The task was to find the biaxial strain in the (10-10) plane that brought the mean nearest-neighbour distance of Ba2SrSi6 (P-3m1) to 2.688 Å, within 0.001 Å. Each run was a PBEsol calculation done in GPAW 26.7.0. We restricted ourselves to -1.5, -0.75, 0, +0.75 and +1.5 %, because no calculations could be carried out at any other setting.

At 0 %, the first calculation gave 2.684 Å. We were too low at this stage. Since stretching a crystal usually moves its atoms apart, we moved to +0.75 %, on the side that should correct this. That run gave 2.688 Å. This was within the tolerance, so the search stopped here.